Finding the strain along [100] under uniaxial stress at which Si5GeSn2 (Cm) has a given mean nearest-neighbour distance

We want the mean nearest-neighbour distance of Si5GeSn2 (Cm) to be 2.4317 Å, within 0.0008 Å. The question is which strain along [100] under uniaxial stress gives this. Calculations with PBEsol in GPAW answer it. A calculation is possible at -2, -1, 0, +1 and +2 %, but at no other setting.

The first run is at −2 %. It gives 2.4255 Å.
We have a value that is too low. It is known that stretching a crystal usually moves its atoms apart. This points to −1 % as the next setting. That run gives 2.4299 Å.
The value moved toward the target but did not reach it. So we continue to 0 %. It gives 2.4338 Å.
The settings −1 % and 0 % are neighbours. The target 2.4317 Å lies between their results, but neither result is within the tolerance. The closest is −1 %, with 2.4299 Å. A straight line between the two results reaches the target at about −0.5 %.